**Data for films that contain oxygen: locating a given minimum direct gap**

A minimum direct gap of 1.55 eV, to within 0.09 eV, is sought among 12 films that contain oxygen. Each candidate in turn is calculated with revPBE in SIESTA.

For each candidate, the mean nearest-neighbour distance is already known from previous calculations and is tabulated below.

| candidate | crystal structure | film | mean nearest-neighbour distance (Å) |
|---|---|---|---|
| TiSnO4(010) | – | 10 Å, O at the surface | 1.992 |
| HfO2(100) | P4_2/nmc | 5.4 Å | 2.068 |
| Nb2O5(100) | C2/m | 19.4 Å | 1.873 |
| In2O3(0001) | R-3c | 7.4 Å | 2.118 |
| Ag6SeO2(111) | – | 8 Å, Se at the surface | 2.185 |
| NaBiO2(001) | C2/c | 7.2 Å | 2.281 |
| HfGeO4(10-10) | P6_3mc | 5.2 Å | 1.809 |
| YTaO4(100) | I-4m2 | 8.0 Å | 1.987 |
| Ag2O(111) | – | 8 Å, O at the surface | 2.115 |
| TiO2(010) | Pnma | 7.5 Å | 1.830 |
| Ag6SO2(111) | – | 8 Å, S at the surface | 2.168 |
| Ta2O5(010) | Pmmn | 13.1 Å | 1.917 |

Earlier results for films that contain oxygen show that those with a larger mean nearest-neighbour distance mostly have a smaller minimum direct gap. This trend, which holds for films that contain oxygen, guides the choice of candidates.

First, Ag6SO2(111) is calculated, giving a minimum direct gap of 0.94 eV. Too low, so the search moves to a smaller mean nearest-neighbour distance. HfO2(100), at 2.068 Å, yields 2.82 eV. On a straight line through the two latest results, the target corresponds to a mean nearest-neighbour distance of about 2.136 Å. Among the remaining candidates In2O3(0001) is nearest, with 2.118 Å. Its value is 1.61 eV. The search therefore ends here, after three runs, with this crystal as the answer.